The target here is a lattice parameter c of 7.40 Å for Na2HgGeO4 (Pmm2), accepted within 0.01 Å. Runs at different values of the pressure are calculated with PBEsol in VASP 6.6.1 until one meets it. Runs are available only at the following settings: 0, 1.5, 3 and 4.5 GPa.

The search starts at 0 GPa, where the result is 7.49 Å.

The current result is too high. Since pressure usually shortens the lattice parameters, the next setting is chosen on the side that corrects this, which is 3 GPa. It gives 7.40 Å. With this result inside the tolerance, the workflow stops, having used two runs in total.